At what strain along [100] under uniaxial stress does Ga5InN6 (Cm) reach a density of 6.258 g/cm³, within 0.004 g/cm³? I addressed this with a series of PBEsol calculations in VASP. Calculations can be carried out only at the following settings: 0, +1, +2 and +3 %.

The initial calculation at 0 % resulted in 6.315 g/cm³.

It is known that stretching a crystal usually lowers its density. As my value so far was too high, I moved to +2 %, where the calculation gave 6.259 g/cm³.

This lies within the tolerance around the target of 6.258 g/cm³, so I ended the search after two runs.